## Which of the crystals that contain titanium has the wanted density?

The question here is which of 11 crystals that contain titanium reaches a density of 3.63 g/cm³, give or take 0.10 g/cm³. We calculated the density one candidate at a time, using CHGNet 0.3.0 in the chgnet package.

We already have the mean atomic mass for all candidates. It is given in the following table.

```
candidate      structure  mean atomic mass (u)
La2TiBiO6             R3                    63
TiBO3               R-3c                    21
ZrHfTi2Si4Ge4       C222                    64
MgTi2O4           spinel                    26
Ti4FeS8             C2/m                    39
Hf2TiNbO8             P2                    52
TiCo2Sn          Heusler                    71
Ti2Al12WMo        I4/mmm                    44
BaSrTi2O6           P4mm                    42
TiO2                Pbca                    27
TiNbV2O8            Cmmm                    31
```

Earlier results for crystals that contain titanium show that those with a higher mean atomic mass mostly have a higher density. We used this to guide which candidate to try.

First we calculated TiO2: 4.00 g/cm³.

The result is too high. TiBO3, with a mean atomic mass of 21 u, is a candidate with a lower mean atomic mass, and it gives 3.69 g/cm³.

Since this is within the tolerance of the target, we can stop here.